Target lattice parameter b for Sn2Te (P2_1/m): search over share of Sn replaced by Ge

The aim is to find the share of Sn replaced by Ge at which Sn2Te (P2_1/m) has a lattice parameter b of 4.4048 Å, to within 0.0100 Å. Calculations use rVV10 in the unnamed plane-wave code. The available runs cover 0, 37.5, 50, 87.5 and 100 % and no other settings.

The first run, at 100 %, gives 4.0975 Å. Run one was made at the edge of the available settings. Its value was too low, which leaves settings on one side only. Setting 50 % comes next and gives 4.3686 Å. The straight line through the last two results meets the target at roughly 43 %. Running at the nearest setting, 37.5 %, gives 4.4009 Å. That meets the target of 4.4048 Å within the tolerance. The search ends after three runs.